The question is at which biaxial strain in the (0001) plane the volume per atom of Ba2TaBiO6 (R-3) reaches 16.082 Å³, within 0.030 Å³. I answered it with calculations using PET-MAD-S 1.6 in UPET 0.3.1. Settings other than -2, -1, 0, +1 and +2 % could not be run, so only those values are covered.

A first run at 0 % yields 15.749 Å³.

So far the result is too low, and stretching a crystal usually gives it more volume. That points to +1 %, and running it gave 15.916 Å³.

A straight line through the last two runs reaches the target at about +2.0 %. The nearest available setting is +2 %, which gives 16.099 Å³.

That is within tolerance of the target, so the search stops here.

Below is each run mentioned above, listed in the order it was made.

| strain (%) | volume per atom (Å³) |
|---|---|
| 0 | 15.749 |
| 1 | 15.916 |
| 2 | 16.099 |